This entry records the search for a crystal, among 10 crystals of three elements, with an effective hole mass of 0.421 mₑ, within 0.080 mₑ. The effective hole mass is calculated with PBE+D3(BJ) in CP2K, one candidate at a time.

For each candidate, the band gap is available from earlier work and appears in the table below.

| candidate | structure | band gap (eV) |
|---|---|---|
| Sr4H3F5 | P-43m | 4.8 |
| AlGa2P3 | P6_3mc | 1.5 |
| BaNa2S2 | P-3m1 | 2.9 |
| CsSrCl3 | Cmcm | 5.3 |
| LiBiO2 | R-3m | 1.1 |
| SnSeS | C2/m | 0.5 |
| Al2BiBr | Cm | 0.3 |
| Al2SbP | P-4m2 | 0.6 |
| AlGa2As3 | P6_3mc | 0.7 |
| KIF2 | R-3m | 2.4 |

In earlier results for crystals of three elements, those with a larger band gap have, for the most part, a larger effective hole mass. The selection of candidates takes this into account.

The initial calculation, for KIF2, returns 2.325 mₑ.

Too high, so Al2BiBr is tried next, with a smaller band gap of 0.3 eV. Its result is 0.383 mₑ.

This is close enough to the target of 0.421 mₑ, and the search concludes with this crystal after two runs.